# How the biaxial strain in the (0001) plane changes the strain normal to the plane of ZrHfAl4C5 (R3m)

In this example we search for a value of the biaxial strain in the (0001) plane. At that value, the strain normal to the plane of ZrHfAl4C5 (R3m) should be 1.049 %, give or take 0.100 %. We use PET-OMat-S in UPET 0.3.1 for every run. Keep in mind that only a few settings are available. They are -2.4, -1.2, +1.2 and +2.4 %.

First we try +1.2 %. We obtain −0.525 %.

The current value is too low. Here the physics helps, since a crystal that is stretched in a plane usually gets thinner across it. The next setting is therefore −2.4 %. It gives 1.070 %.

This value lies within the tolerance. The search ends after two runs.